Goal: a mean nearest-neighbour distance of 2.8098 Å for PdTe (NiAs type), within 0.0010 Å, by choosing the shear strain between [1-100] and [0001]. Method: r2SCAN+SOC, run in the unnamed code. Only the settings 0, +0.75, +1.5 and +2.25 % are open to us.

First run: at +1.5 %, the result is 2.7942 Å.

This value is too low. One run does not show which way to go. So a second run is made at 0 %, and it gives 2.8100 Å. This meets the target within the tolerance. The search took two runs.